Calculations with r2SCAN in VASP 6.6.1 were used to determine the biaxial strain in the (010) plane at which TaReTe2S2 (Imm2) attains a volume per atom of 23.648 Å³, within 0.060 Å³. Only the settings -1.5, 0, +1.5 and +3 % are accessible in the present set of runs.

The first run, at -1.5 %, gives 22.786 Å³. At this stage the result was too low. It is known that stretching a crystal usually gives it more volume, so 0 % was chosen next, giving 23.105 Å³. The linear estimate from the last two runs is about +2.6 %. Choosing the nearest setting, +3 %, gives 23.776 Å³. With the target bracketed by 0 % and +3 %, a run at the intermediate setting +1.5 % yields 23.452 Å³. Neither +1.5 % nor +3 %, which are neighbouring settings, gives a result within the tolerance, although the target of 23.648 Å³ lies between their values. The closest result is that of +3 %, namely 23.776 Å³. A linear estimate between the two points gives about +2.4 %.